# Ga2FeTe4 (P-42m): finding the right pressure for a target density

We want the density of Ga2FeTe4 (P-42m) at 6.176 g/cm³, within 0.040 g/cm³, and need the pressure that gets us there. Method: PBE, program: Quantum ESPRESSO. The available settings are limited to 0, 1.5, 3 and 6 GPa, and the answer must be sought among these.

The first run, at 0 GPa, gives 5.361 g/cm³. With the value too low and knowing that pressure raises the density, we step over to 1.5 GPa. That run gives 5.604 g/cm³. A straight line through the last two runs hits the target at about 5.0 GPa. The nearest available setting is 6 GPa, which gives 6.175 g/cm³. That is within the tolerance, so the search stops here after three runs.